### Search for the biaxial strain in the (001) plane that gives SiO2 (rutile) a target volume per atom

The search concerns SiO2 (rutile): which biaxial strain in the (001) plane gives a volume per atom of 8.244 Å³, within 0.030 Å³? It is carried out with PBE in CP2K. Only the settings -1.5, 0, +1.5 and +3 % can be used for runs.

First, 0 % is tried, giving 8.059 Å³. The value so far is too low. Since stretching a crystal usually gives it more volume, +3 % was run next. It gave 8.431 Å³. A straight line through the two latest results meets the target at about +1.5 %. The setting +1.5 % is taken as nearest and gives 8.242 Å³. The target is reached within the tolerance, and the search is stopped.